The aim was to find the pressure that brings the mean nearest-neighbour distance of ScAuGe (P6_3mc) to 2.696 Å, within 0.003 Å. The calculations used PBE in CP2K. The calculations are limited to 0, 2.5, 5 and 10 GPa.

The initial run at 5 GPa resulted in 2.660 Å. So far the result is too low. It is known that pressure usually brings the atoms closer together. The search therefore moves to 2.5 GPa. There the value is 2.676 Å.

The last two runs define a straight line that meets the target at roughly -0.6 GPa. The nearest setting we could use was 0 GPa, and it gave 2.695 Å. This meets the tolerance. In total, the search required three runs.